In this example, runs with r2SCAN in VASP are made at different settings of pressure until the minimum direct gap of Ag3AsSe3 (R3c) lies within 0.02 eV of 1.10 eV. The setting can take only the values 0, 1.5, 3, 4.5 and 6 GPa, and each run uses one of these.

We begin at 1.5 GPa, which yields 1.38 eV. The target is lower than this. A second run, at 0 GPa, is needed to see in which direction to proceed, and it gives 1.44 eV. The result moved in the wrong direction. A run at 3 GPa, on the other side, gives 1.28 eV. A straight line through the last two points puts the target near 6.4 GPa. We run at 6 GPa, the nearest available setting, and obtain 1.10 eV. Since this value is within the tolerance, no further run is needed. In total, the search took four runs.